# Finding the biaxial strain in the (0001) plane that gives Fe4Si3Ge (R3) the strain normal to the plane we want

At which biaxial strain in the (0001) plane does Fe4Si3Ge (R3) reach a strain normal to the plane of −1.09 %, within 0.10 %? We answer that by running PBE calculations in VASP. Keep in mind that the choices are -2, -1, +1 and +2 %. We can't do a run at any other setting.

First try: −1 %, which gives 0.62 %. We know that a crystal that is stretched in a plane usually gets thinner across it. With the current value too high, the sensible next step is +2 %, and that gives −1.13 %. This result meets the target within the tolerance, and with two runs made, we're finished. To hit −1.09 % exactly, interpolation between the runs suggests about +1.93 %.